Which biaxial strain in the (110) plane sets the volume per atom of Li2O (antifluorite) to a given value

For Li2O (antifluorite), I searched for the biaxial strain in the (110) plane that gives a volume per atom of 8.307 Å³ within 0.020 Å³, using PBEsol in Quantum ESPRESSO. The setting can only take the values 0, +0.8, +1.6 and +2.4 %.

A first run at 0 % yields 8.013 Å³. The value so far is too low. Since stretching a crystal usually gives it more volume, the next setting to try is +0.8 %, which gives 8.114 Å³. A straight-line estimate through the last two runs gives about +2.33 %. Running the nearest setting, +2.4 %, yields 8.318 Å³. That is close enough to 8.307 Å³ to be within the tolerance, so no further runs are needed.

For reference, here are the runs in the sequence they were done.

| strain (%) | volume per atom (Å³) |
|---|---|
| 0 | 8.013 |
| 0.8 | 8.114 |
| 2.4 | 8.318 |